Target: minimum direct gap of 0.727 eV for Zn5Te2Se3 (Imm2), within 0.006 eV. Setting to vary: strain along [001] under uniaxial stress. Calculations with PBE+D3(BJ) in CP2K 2026.2. The available settings are -1, 0, +1 and +2 %. Nothing in between can be run.

First run at 0 %: 0.812 eV. Over the target. A second setting is needed, -1 %. Result is 0.853 eV. By a straight line through the last two points, the target lies at about +2.1 %. The run at +2 %, the closest setting available, gives 0.728 eV. This is within the tolerance of the target. The search ends.